Finding the biaxial strain in the (0001) plane that gives Cu2TeSe (P-6m2) its wanted Fermi velocity

This search asks at which biaxial strain in the (0001) plane Cu2TeSe (P-6m2) reaches a Fermi velocity of 5.6 ×10⁵ m/s, within 0.1 ×10⁵ m/s. GPAW with RPBE+D3 supplies the values. Only the settings -3, -2, -1 and 0 % are available for a run, and the search stays within them.

The first run, at 0 %, gives 6.0 ×10⁵ m/s. The search starts at the end of the available range, but the value there is too high. As a result, every remaining candidate lies on one side, and -1 % comes next. It yields 5.9 ×10⁵ m/s. The direction is right, the step too small. At -2 %, further along, we obtain 5.6 ×10⁵ m/s. The search ends after three runs, at -2 %, where the value of 5.6 ×10⁵ m/s meets the target of 5.6 ×10⁵ m/s.